## Adjusting the pressure to set the density of GaN (wurtzite)

The task here is to find the pressure at which the density of GaN (wurtzite) comes to 6.148 g/cm³, within 0.008 g/cm³. We answer it by calculation with Tersoff in LAMMPS 22 Jul 2025. For this question the available settings are 0, 1.5, 3, 4.5 and 6 GPa, and the answer must be drawn from among them.

The first run, at 4.5 GPa, gives 6.237 g/cm³. The value so far is too high. Since pressure raises the density, the next setting lies on the side that corrects this, and it is 3 GPa. It gives 6.195 g/cm³. A straight line through the last two runs reaches the target at about 1.3 GPa. The nearest setting available is 1.5 GPa, which gives 6.153 g/cm³. The result meets the target of 6.148 g/cm³ within the tolerance, which ends the search after three runs.